Here we go through 13 crystals of space group R3m, calculating the effective hole mass of one at a time with r2SCAN in the unnamed code, until one reaches 2.2 mₑ within 0.1 mₑ.

Earlier calculations give the band gap for every candidate, as listed here.

| candidate | band gap (eV) |
|---|---|
| MgZn4Te5 | 1.83 |
| Mg2Cd2HgTe5 | 0.91 |
| RbLiTaNbO6 | 3.02 |
| ZnAl4As4Se | 1.84 |
| Si3SnO8 | 3.92 |
| Cu4Se3C4SN4 | 2.29 |
| Lu2YAlN4 | 0.58 |
| AlGa2In2P5 | 1.31 |
| YSc3InN5 | 0.88 |
| Ti2Pt2SiGe | 1.09 |
| Y2Al2InN5 | 1.06 |
| TiSnPb2O6 | 2.93 |
| Ga4In3P7 | 1.20 |

Earlier results for crystals of space group R3m show that those with a larger band gap mostly have a larger effective hole mass. This guides the choice of candidates.

Our first choice is ZnAl4As4Se, with a result of 0.3 mₑ.

The result is below the target. Next is Si3SnO8, with a larger band gap of 3.92 eV, which gives 2.2 mₑ.

This crystal meets the target of 2.2 mₑ, so the search stops after two runs.